## A search over the strain along [0001] under uniaxial stress for a wanted band gap of GeC (R-3m)

The question here is which strain along [0001] under uniaxial stress gives GeC (R-3m) a band gap of 0.62 eV, to within 0.02 eV. Calculations with GLLB-SC, run in GPAW 26.7.0, are used to answer it. Structural relaxation was not part of these runs. It had been done before, with PBEsol. Within this protocol, a run can be made at each of -1.2, 0, +1.2 and +2.4 %, and at no setting outside this list.

The first run, at -1.2 %, gives 0.97 eV. The value obtained at the extreme setting used first is too high. This leaves only the settings on one side to be examined, beginning with 0 %, for which the calculation gives 0.84 eV. From the last two results a linear estimate of +2.0 % follows. The nearest available setting to this is +2.4 %, which gives 0.62 eV. This value satisfies the tolerance, so the protocol stops at this point.